Question: which of 11 crystals that contain tin reaches a maximum zone-centre phonon frequency without LO shift of 597.1 cm⁻¹, within 20.0 cm⁻¹? Candidates are taken one by one and calculated with PBEsol in GPAW.

Here are the volumes per atom of all candidates, taken from earlier calculations.

| candidate | volume per atom (Å³) |
|---|---|
| ZnSnO3 (R32) | 11.35 |
| NaSnSb (P4/nmm) | 32.15 |
| SnBi (rock salt) | 30.52 |
| Re3SnC (Pm-3m) | 13.94 |
| Sn3C5 (P-43m) | 12.76 |
| Li2CdSn (Heusler) | 18.13 |
| InAuSn2 (P4/mmm) | 23.49 |
| TiGe2SnO6 (P4mm) | 12.79 |
| GeSnTeSe (P4mm) | 26.96 |
| SnPbC2 (P-4m2) | 16.98 |
| SnPbO3 (P4mm) | 13.65 |

Among crystals that contain tin, a larger volume per atom has mostly gone with a lower maximum zone-centre phonon frequency without LO shift in earlier results. The search uses this to pick candidates.

1. The first candidate is Sn3C5, with a maximum zone-centre phonon frequency without LO shift of 681.8 cm⁻¹.
2. That is above the target, so the next candidate has a larger volume per atom: Re3SnC, at 13.94 Å³. It gives 619.9 cm⁻¹.
3. Above the target. Next is SnPbC2, with a volume per atom of 16.98 Å³, which is larger. The calculation gives 591.8 cm⁻¹.

This crystal is the one that was looked for, so the search stops here.